### The density of HfWN2 (P-6m2) as a function of biaxial strain in the (10-10) plane: locating the target

We want the biaxial strain in the (10-10) plane at which the density of HfWN2 (P-6m2) comes to 14.559 g/cm³, give or take 0.030 g/cm³, and we are finding it with r2SCAN in the unnamed plane-wave code. Runs are only possible at -1, 0, +1 and +2 %.

Starting from 0 %, we get 14.793 g/cm³.

So far the result is too high. Since stretching a crystal usually lowers its density, we moved to +2 % next, and that gave 14.367 g/cm³.

A straight line through the last two runs reaches the target at about +1.1 %. The nearest setting we can use is +1 %, which gives 14.580 g/cm³.

That result falls inside the tolerance, which completes the search.